## Finding a target band gap among crystals of two elements

This search goes through 12 crystals of two elements to find one with a band gap of 5.1 eV within 0.2 eV. Candidates are calculated one by one using B3LYP in the unnamed code. The table below lists the mean atomic mass of each candidate, which is already known.

```
candidate	structure	mean atomic mass (u)
Na2Te	antifluorite	57.9
GaSb	zinc blende	95.7
Li2Se	antifluorite	31.0
K2Te	antifluorite	68.6
InN	zinc blende	64.4
Na2O	antifluorite	20.7
Li2S	antifluorite	15.3
NiF2	rutile	32.2
GaN	zinc blende	41.9
TeO2	P2_12_12_1	53.2
InN	wurtzite	64.4
Rb2S	antifluorite	67.7
```

For crystals of two elements, earlier results suggest that the mean atomic mass and the band gap move in opposite directions: a higher mean atomic mass mostly means a smaller band gap. The choice of candidate follows this rule. The search begins with InN (zinc blende). Its band gap is 0.7 eV. That is too low, so we move to a crystal with a lower mean atomic mass: Na2O, at 20.7 u. It gives 3.8 eV. Since the result is too low, the next candidate should have a lower mean atomic mass. We take Li2S (15.3 u) and get 4.9 eV. This crystal meets the target of 5.1 eV within the tolerance, so we stop after three runs.